The search covered 12 crystals that contain silver, and the aim was a formation energy of −0.70 eV/atom, within 0.03 eV/atom. The formation energy was obtained for each candidate in turn with r2SCAN in GPAW. For each candidate, the volume per atom was available from previous calculations, as the table shows.

```
candidate       structure  volume per atom (Å³)
Ag3SBr                R32                23.014
AgAu2Sb              Amm2                19.889
YAgTe2            P-42_1m                29.839
In2CuAg              Pmm2                19.233
CuAg2Sb            Pmn2_1                18.070
TiAg            CsCl type                17.405
ZrAlAgTe4             I-4                34.787
CdAg            CsCl type                18.679
In3CuAg2Sn2            Pm                22.174
Ga2CuAgSe4            I-4                23.420
Cu2AgSn               R3m                15.844
Ag2Se        antifluorite                21.827
```

The selection was guided by earlier results for crystals that contain silver, in which the formation energy was mostly lower where the volume per atom was larger.

1. For CuAg2Sb, the first candidate, the formation energy was 0.12 eV/atom.
2. The value lay above the target. The next candidate therefore had a larger volume per atom: YAgTe2, with 29.839 Å³, which gave −1.11 eV/atom.
3. This was too low, so a crystal with a smaller volume per atom was taken next: Ga2CuAgSe4, whose volume per atom was 23.420 Å³. It gave −0.55 eV/atom.

At this stage the search was ended, having found no crystal that met the requirement. The guiding rule, applied to the results so far, called for a volume per atom between 23.420 Å³ and 29.839 Å³. The untried candidates were examined and none lay within those bounds. Ga2CuAgSe4 had given the nearest result, with −0.55 eV/atom.